Which of 13 crystals of space group Pmm2 has a mean nearest-neighbour distance of 2.4336 Å, within 0.0200 Å? The mean nearest-neighbour distance is calculated with MACE-MPA-0 in MACE 0.3.16, one candidate at a time.

Known values of the mean atomic mass for all candidates:

| candidate | mean atomic mass (u) |
|---|---|
| Zr2HfTa3N6 | 82.3 |
| TiNbN2 | 42.2 |
| ZrHf2TiN4 | 69.0 |
| ZrHf3Si4 | 92.4 |
| Ag12Sn3Sb | 110.8 |
| Zr2TiVSi4 | 49.2 |
| Co5CuSn2 | 74.5 |
| Y2InTlSe2O2 | 85.9 |
| Ca2TiRuO6 | 32.5 |
| FeNi2Ir | 91.4 |
| Ga4AsP3 | 55.8 |
| CsInSO | 73.9 |
| MgSnSeC | 58.5 |

For crystals of space group Pmm2, earlier results link a higher mean atomic mass to a larger mean nearest-neighbour distance in most cases. The choice of the next candidate follows this trend.

The first candidate is Co5CuSn2, with a mean nearest-neighbour distance of 2.5344 Å. Since the value lies above the target, ZrHf2TiN4 is chosen next for its lower mean atomic mass of 69.0 u. It yields 2.2216 Å. By a linear estimate, the target lies at a mean atomic mass of about 72.7 u. The next candidate is CsInSO, nearest at 73.9 u, with a result of 2.4302 Å. Its result meets the target of 2.4336 Å within the tolerance, and the search among the crystals ends.